### Selection from crystals of space group P-3m1 that contain tin by electron mean free path at 300 K

Among 11 crystals of space group P-3m1 that contain tin, a crystal with an electron mean free path at 300 K of 9.4 nm within 0.2 nm is sought. The candidates are calculated one after another with PBEsol in the unnamed code.

Values of the Drude plasma energy are available from earlier calculations for all candidates and are collected in the table below.

| candidate | Drude plasma energy (eV) |
|---|---|
| CuAgSn2 | 7.474 |
| PdPtSn2 | 7.154 |
| Ag3Sn | 8.261 |
| AgAuPd2Sn2 | 5.984 |
| CuPdSn2 | 7.289 |
| NiPdSn2 | 6.883 |
| AuRhSn2 | 6.781 |
| AgAuSn2 | 7.221 |
| AgPdSn2 | 7.009 |
| NiCuSn2 | 7.050 |
| CuAuSn2 | 7.814 |

Earlier results indicate that, within crystals of space group P-3m1 that contain tin, the electron mean free path at 300 K mostly rises with the Drude plasma energy: those with a higher Drude plasma energy have a longer electron mean free path at 300 K. The search was directed on this basis.

The first candidate is CuAuSn2, for which an electron mean free path at 300 K of 13.5 nm is obtained.

This result is too high, so a crystal with a lower Drude plasma energy is taken next: NiPdSn2, with a Drude plasma energy of 6.883 eV. It gives 12.0 nm.

The result lies above the target. Accordingly, AgAuPd2Sn2, whose Drude plasma energy of 5.984 eV is lower, is calculated next and gives 6.4 nm.

This result is too low, so a crystal with a higher Drude plasma energy is taken next: AuRhSn2, with a Drude plasma energy of 6.781 eV. It gives 9.4 nm.

This crystal is therefore the one that was sought, and the search was concluded after four runs.